**The share of Hf replaced by Zr that gives Hf2Si3Ge (C2) a chosen volume per atom**

Calculations with PET-OMat-S, run in UPET, were used to find the share of Hf replaced by Zr that brings the volume per atom of Hf2Si3Ge (C2) to 16.687 Å³, allowing a deviation of 0.020 Å³. For this question the available runs cover 0, 25, 50, 75 and 100 % only.

The opening run is made at 50 % and comes out at 16.924 Å³. Since the result is too high and one run cannot indicate the direction, 25 % is tried next, with the result 16.800 Å³. A linear estimate from the last two results puts the target near 2 %, so the next run is at 0 %, the closest setting available, and gives 16.678 Å³. The value is close enough to the target of 16.687 Å³, which ends the search after three runs.